The aim was to identify which of 12 crystals of space group R3m had a maximum zone-centre phonon frequency without LO shift of 698 cm⁻¹ within 20 cm⁻¹. Candidates were calculated one after the other with PW91 in SIESTA 5.4.2. The following table lists the candidates together with their volume per atom, taken from earlier calculations.

| candidate | volume per atom (Å³) |
|---|---|
| AlInO3 | 11.38 |
| MgGeN2 | 12.60 |
| In2AsP | 28.39 |
| ZnCdSe2 | 26.82 |
| KNbO3 | 13.26 |
| ZnGeN2 | 12.10 |
| MgSiN2 | 11.21 |
| GaInSbP | 28.56 |
| GaInSbAs | 30.20 |
| TiAlWC | 13.83 |
| MgSnN2 | 14.84 |
| In2SbP | 31.71 |

The selection relied on a trend observed earlier for crystals of space group R3m: where the volume per atom was larger, the maximum zone-centre phonon frequency without LO shift was mostly lower.

The first candidate was GaInSbAs, with a calculated maximum zone-centre phonon frequency without LO shift of 230 cm⁻¹.

As the result was too low, MgSnN2 followed, with a smaller volume per atom of 14.84 Å³. It gave 634 cm⁻¹.

From a straight line through the two latest results, the target was expected near a volume per atom of 12.41 Å³. We therefore calculated MgGeN2, with 12.60 Å³, and obtained 776 cm⁻¹.

A linear estimate from the last two results indicated a volume per atom of about 13.83 Å³. The nearest remaining candidate, TiAlWC (13.83 Å³), yielded 690 cm⁻¹.

The result met the target of 698 cm⁻¹ within the tolerance, and this crystal was taken as the one sought.